### Lattice parameter a of AlNi (CsCl type) as a function of pressure

We look for the pressure that brings the lattice parameter a of AlNi (CsCl type) to 2.839 Å (tolerance 0.001 Å), calculating with r2SCAN in VASP. Runs are restricted to 0, 1.5, 3 and 4.5 GPa, and no other settings can be requested.

Starting at 0 GPa, the result is 2.861 Å. Pressure usually shortens the lattice parameters. With the value so far too high, the search continues at 3 GPa, which yields 2.845 Å.

From a linear estimate the target lies at about 4.1 GPa. Running at the nearest setting, 4.5 GPa, yields 2.838 Å. That is close enough to the target of 2.839 Å, and no further runs are needed.